The question is at what biaxial strain in the (0001) plane the minimum direct gap of Y2ScInN4 (R3m) equals 1.482 eV, give or take 0.020 eV. Each run is a PBE calculation in SIESTA 5.4.2. The available settings are -3.6, -2.4, -1.2 and 0 %, and no others.

The search begins at 0 %, with a result of 1.523 eV. Too high on the first run, at the edge of the range. Only one direction is left to search. With -2.4 %, the result is 1.310 eV. The results at -2.4 % and 0 % lie on either side of the target. A run at -1.2 %, between the two, gives 1.421 eV. Between -1.2 % and 0 % there are no other settings, and the target of 1.482 eV lies between their results. Neither result is within the tolerance, so no setting fits. The best we have is 0 %, giving 1.523 eV. A linear estimate places the target near -0.5 %.